### Finding the pressure that gives AlGa2Sb3 (Imm2) a chosen minimum direct gap

At which pressure does the minimum direct gap of AlGa2Sb3 (Imm2) reach 0.931 eV, within 0.030 eV? Calculations with PBE+D3(BJ) in CP2K answer this. The available settings are 0, 1.5, 3, 4.5 and 6 GPa, and no others can be run.

Starting at 0 GPa, the calculation gives 0.440 eV. The result of the first run, taken at an end of the available settings, is too low. This leaves the settings on one side only. With 3 GPa, the calculation gives 0.799 eV. A straight line through the last two points crosses the target at about 4.1 GPa. Of the available settings, 4.5 GPa is nearest. It gives 0.949 eV. That lies within the tolerance around the target of 0.931 eV. The search stops here.